To find the biaxial strain in the (001) plane at which WSnO5 (Pm) attains a strain normal to the plane of -0.11 %, within 0.01 %, we performed a series of PBEsol calculations with VASP. Since runs are possible only at -1, -0.5, +0.5 and +1 %, the answer is restricted to these values.

Starting at -1 %, we obtain 0.27 %. It is known that a crystal that is stretched in a plane usually gets thinner across it. As the current result was too high, this pointed to -0.5 % as the next setting, and the run there gave 0.15 %.

A straight line through the last two results reaches the target at about +0.58 %. The nearest available setting is +0.5 %, which gives -0.09 %. The direction of the last step was correct, but its size was insufficient. A run further along, at +1 %, gives -0.14 %. Between the neighbouring settings +0.5 % and +1 % the result passes the target of -0.11 %, yet neither setting gives a value within the tolerance, so the search concluded without a match. The nearer result belongs to +0.5 % (-0.09 %), and interpolating linearly suggests the target would be met at about +0.70 %.